**Strain normal to the plane of Ba2TiSnO6 (P4/mmm) as a function of biaxial strain in the (110) plane**

For Ba2TiSnO6 (P4/mmm), we look for the biaxial strain in the (110) plane at which the strain normal to the plane equals 0.3 % within a tolerance of 0.1 %. The answer is found by running rigid-ion Morse calculations in LAMMPS at several settings. Calculations in this data set can be run only at -1, -0.5, +0.5 and +1 %, and no intermediate settings are available.

Starting at -1 %, the value obtained is 0.6 %.
The value so far was too high, and since a crystal that is stretched in a plane usually gets thinner across it, the search moved to -0.5 %, which gave 0.3 %.
As this lies within the tolerance of the target, the search ended at this point.